This section describes a search: at which pressure does the density of MgZnO2 (C2/m) come to 5.505 g/cm³, within 0.010 g/cm³? The calculations were done with PBEsol, using VASP 6.6.1. For this question the available settings are 0, 2.5, 5, 7.5 and 10 GPa. Intermediate values cannot be run.

At 0 GPa, the first calculation gives 5.292 g/cm³.

The result so far is too low, and pressure raises the density. On that basis the search continues with 2.5 GPa, which returns 5.366 g/cm³.

A straight line through the last two runs reaches the target at about 7.2 GPa. The nearest available setting is 7.5 GPa, which gives 5.507 g/cm³.

That is close enough to the target of 5.505 g/cm³, and the search stops after three runs.

The table below lists all of the runs described above, in the order in which they were made.

| pressure (GPa) | density (g/cm³) |
|---|---|
| 0 | 5.292 |
| 2.5 | 5.366 |
| 7.5 | 5.507 |